# Which biaxial strain in the (0001) plane gives WMo2N3 (P-3m1) the wanted volume per atom

This exercise finds the biaxial strain in the (0001) plane giving WMo2N3 (P-3m1) a volume per atom of 9.866 Å³, within 0.020 Å³. All runs are PBEsol calculations in VASP. The calculations can be set up for the following settings and no others: 0, +1, +2 and +3 %.

A first run at +2 % returns 10.136 Å³. So far the result is too high. We know that stretching a crystal usually gives it more volume. This points to 0 % as the next setting, which gives 9.856 Å³. The result lies within the tolerance, and the target of 9.866 Å³ is met after two runs. The exact value 9.866 Å³ would lie at about +0.07 %, interpolating between the runs.